The goal here is to find the biaxial strain in the (001) plane at which Ta3W2C5 (Immm) has a mean nearest-neighbour distance of 2.2125 Å, within 0.0007 Å. We answer this with PBE, using the unnamed plane-wave code. You may choose only among -1, -0.5, 0, +0.5 and +1 %, since no other settings can be run.

As a starting point, we take 0 %. The result is 2.2082 Å. To correct a value that is too low, we use the fact that stretching a crystal usually moves its atoms apart. This leads to +1 %, and the run gives 2.2146 Å. Following a straight line through the last two points, the target should lie near +0.67 %. So the next run is at +0.5 %, the closest setting, and gives 2.2110 Å. No available setting meets the tolerance. The neighbouring settings +0.5 % and +1 % give results on either side of 2.2125 Å, and of these +0.5 % comes closest with 2.2110 Å. Interpolating linearly between them, the target would be reached at about +0.71 %.